Which of these 9 films with (110) faces has an ionisation energy of 5.12 eV, give or take 0.09 eV? One candidate at a time, r2SCAN calculations in VASP answer that. Structures came from an earlier relaxation with PBE.

Based on earlier calculations, the candidates have the following band gap:

```
candidate	crystal structure	film	band gap (eV)
Ta2O5(110)	Cmmm	14.9 Å	2.715
ZnSe(110)	zinc blende	12.2 Å	2.141
Si7Te2S12(110)	–	14 Å, Te at the surface	1.902
K2SiF6(110)	Fm-3m	8.8 Å	7.712
LiGaO2(110)	P4/mmm	4.2 Å	1.801
AlSb(110)	zinc blende	19.8 Å	0.921
Si4SO7(110)	–	12 Å, S at the surface	3.556
AgCl(110)	rock salt	11.9 Å	1.529
Sn(110)	diamond	4.7 Å, H-capped	1.499
```

The choice is guided by a trend seen in earlier results for films with (110) faces: a larger band gap mostly goes with a higher ionisation energy. First up is LiGaO2(110), which gives 6.13 eV. Too high. Moving to a smaller band gap, the next candidate is Sn(110) at 1.499 eV, giving 5.11 eV. With that, the search is over, since this crystal meets the target within tolerance.